Our question concerns NbH2 (fluorite): for which strain along [001] under uniaxial stress is its uniaxial stress equal to −2.168 GPa, within a tolerance of 0.500 GPa? We answer it by calculation, using the unnamed plane-wave code with r2SCAN. Only the settings -2.4, -1.2, +1.2 and +2.4 % are available for the calculations.

A first calculation is made at +2.4 %. The result is 4.568 GPa. The value so far is too high. We know that more stretching needs more tensile stress, so the next setting to try is +1.2 %. It gives 2.312 GPa. A linear estimate from the last two runs places the target near −1.2 %. The closest setting we can use is −1.2 %, and there the result is −2.367 GPa. The result meets the target of −2.168 GPa within the tolerance, and no further runs are needed.

All of the calculations described above are gathered below, listed in the order in which they were made.

| strain (%) | uniaxial stress (GPa) |
|---|---|
| 2.4 | 4.568 |
| 1.2 | 2.312 |
| −1.2 | −2.367 |